Using PBE+D4 in CP2K, we calculate the electron affinity of 8 films with (110) faces one by one until a value of 4.290 eV, within 0.040 eV, turns up. Before these calculations, the structures were relaxed with PBEsol.

From earlier calculations, the band gap of each candidate is already known:

```
candidate     crystal structure    film  band gap (eV)
InP(110)            zinc blende  14.5 Å           1.08
ZnCdTe2(110)              I-42d   8.9 Å           1.72
InAs(110)           zinc blende   4.3 Å           1.55
AlCuTe2(110)              I-42d   6.4 Å           0.16
GaP(110)            zinc blende  15.4 Å           1.10
GaB2As3(110)             Cmc2_1  16.1 Å           0.80
NaCl(110)             rock salt   9.9 Å           4.26
AlSb(110)           zinc blende  13.1 Å           0.65
```

Earlier results for films with (110) faces point to a trend. A larger band gap mostly comes with a smaller electron affinity, so we pick candidates accordingly. First up is AlCuTe2(110), which gives 4.897 eV. The last value is too high. A larger band gap points to InP(110), at 1.08 eV, which gives 4.208 eV. That's too low, so next is a crystal with a smaller band gap: GaB2As3(110), at 0.80 eV. It gives 3.768 eV. GaB2As3(110) does not follow the rule of thumb: its result lies further from the target. Other things besides the band gap matter, and the search continues. Because the result is too low, AlSb(110) is calculated next. Its band gap of 0.65 eV is smaller, and it yields 4.277 eV. The result is close enough to 4.290 eV, so we have found the crystal we were after.